## Search for the pressure that gives I (I4/mmm) a target density

Target: a density of 6.605 g/cm³ for I (I4/mmm), within 0.060 g/cm³, reached by adjusting the pressure. Each run is an r2SCAN+D3(BJ) calculation in GPAW 26.7.0. Runs are restricted to the settings 0, 2, 4 and 6 GPa.

The first run is made at 0 GPa. Result: 5.452 g/cm³. So far the result is too low. It is known that pressure raises the density. The next setting was therefore 2 GPa, which gave 5.982 g/cm³. A linear estimate from the last two runs puts the target near 4.4 GPa. The closest setting available is 4 GPa, which gives 6.346 g/cm³. The last two runs, joined by a straight line, point to about 5.4 GPa. At 6 GPa, the nearest available, 6.639 g/cm³ is obtained. At 6 GPa the result, 6.639 g/cm³, meets the target. The search stops here.